Search over share of Sn replaced by C for a set lattice parameter a in Si5Sn (P3m1)

This brief seeks the share of Sn replaced by C that brings the lattice parameter a of Si5Sn (P3m1) to 3.8659 Å within 0.0100 Å, using GFN1-xTB in tblite. The choice of setting is confined to 0, 25, 50 and 75 %.

At 0 %, the first result is 4.0281 Å. Too high at the first, end-of-range setting. That leaves settings on one side only. The next, 50 %, gives 3.8696 Å. The result is close enough to the target, and no further runs are needed.